## Looking for the right density of states at the Fermi level among crystals of the NiAs type

The question is which of 11 crystals of the NiAs type reaches a density of states at the Fermi level of 0.690 states/eV per atom, give or take 0.020 states/eV per atom. Each candidate gets its own PBEsol calculation in FLEUR MaX-R8.1. All structures had already been relaxed with PBE before these calculations. For guidance, this is the known mean atomic mass of each candidate:

| candidate | mean atomic mass (u) |
|---|---|
| MnS | 43.50 |
| NiTe | 93.15 |
| MnSe | 66.95 |
| RhSn | 110.81 |
| AuSn | 157.84 |
| CoSn | 88.82 |
| CuSn | 91.13 |
| CoTe | 93.27 |
| SiSn | 73.40 |
| PtSn | 156.90 |
| CdTe | 120.00 |

Earlier results for crystals of the NiAs type show that those with a higher mean atomic mass mostly have a lower density of states at the Fermi level. We can use that to guide the choice.

Our first calculation is for PtSn, and it gives 0.387 states/eV per atom.

This is too low. A crystal with a lower mean atomic mass is next. This is NiTe, with a mean atomic mass of 93.15 u. It gives 0.574 states/eV per atom.

The linear estimate from the last two results says mean atomic mass should be about 53.60 u. We take MnS, with 43.50 u, the closest left, and get 0.684 states/eV per atom.

This one meets the target of 0.690 states/eV per atom within the tolerance, which makes it the crystal we were after.